Among 12 crystals of four elements, I am looking for one with a band gap of 3.053 eV, within 0.100 eV. I calculate the band gap one candidate at a time with HSE06@PBE in GPAW. The starting point was a set of structures relaxed earlier with PBE. For every candidate I already have the mean atomic mass, given in this table.

| candidate | structure | mean atomic mass (u) |
|---|---|---|
| Ba2LaNbO6 | Fm-3m | 60 |
| YMgGaO4 | I4mm | 35 |
| Mg4Zn4Te7Se | Pm | 83 |
| ZrGe2SnO6 | P4/mmm | 45 |
| CaCdAsI | Pmm2 | 89 |
| Mg3Zn2CdTe6 | Pm | 90 |
| AlGa3InN5 | Cm | 42 |
| Li2TaSbO6 | R3 | 41 |
| TaSn2BiO6 | Pmm2 | 72 |
| TaCd2BiO6 | R-3 | 71 |
| Mg2TaAlO6 | Fm-3m | 35 |
| CsAsH2O4 | P2_1 | 34 |

Earlier results for crystals of four elements show that those with a higher mean atomic mass mostly have a smaller band gap, and I used this to guide my choice. Starting with Li2TaSbO6, I get 4.737 eV for the band gap. Above target, so the next candidate is TaSn2BiO6, with a higher mean atomic mass of 72 u. It gives 2.659 eV. A straight line through the last two results puts the target at a mean atomic mass of about 66 u. Of the remaining candidates, TaCd2BiO6 comes nearest (71 u), and it gives 3.116 eV. This crystal is the one that matches the target of 3.053 eV, so the search is complete.